For Sr2ZnS3 (Pnma), the share of Sr replaced by Ba is varied until the volume per atom is 26.154 Å³ within 0.200 Å³. Each run is a PBE calculation in VASP 6.6.1. Runs are possible only at 0, 12.5, 62.5, 87.5 and 100 %.

First run at 12.5 % gives 24.476 Å³. The result lies below the target, so a second run at 0 % is needed to find the direction. It gives 24.038 Å³. A straight line through the last two runs reaches the target at about 60 %. The nearest available setting is 62.5 %, which gives 26.180 Å³. The search ends with this run, as the result lies within the tolerance.